Here is how I found the pressure at which AlBN2 (P-3m1) has a density of 2.39 g/cm³, to within 0.01 g/cm³. All runs were done with PBE+D3(BJ) in VASP. The settings open to us are 0, 0.5, 1 and 2 GPa, and no other values can be run.

I started at 0 GPa and got 2.23 g/cm³.

Since the value was too low and pressure raises the density, the sensible next step was 1 GPa. It gave 2.32 g/cm³.

On a straight line through the previous two points the target falls at about 1.78 GPa. Taking the nearest setting, 2 GPa, gave 2.38 g/cm³.

Since this lies within the tolerance, the search was complete after three runs.